Finding the shear strain between [0001] and [1-100] that gives MnFeNi (P3m1) a prescribed mean nearest-neighbour distance

Calculations with PBEsol in SIESTA are used to determine the shear strain between [0001] and [1-100] at which the mean nearest-neighbour distance of MnFeNi (P3m1) equals 2.372 Å, within 0.001 Å. Only a limited set of settings is available for the calculations, namely 0, +1.8, +3.6 and +5.4 %.

A first run is made at +3.6 %, and a value of 2.358 Å is obtained. This is too low, and from a single run the direction of the next step cannot be known. A second run is therefore made at +5.4 %, giving 2.342 Å.

Drawing a straight line through the two most recent results places the target at about +2.0 %. The calculation is carried out at +1.8 %, the setting closest to this, giving 2.366 Å. Since the last step did not go far enough, 0 % is tried next, in the same direction. The result is 2.372 Å. This is within the tolerance, and the search is ended.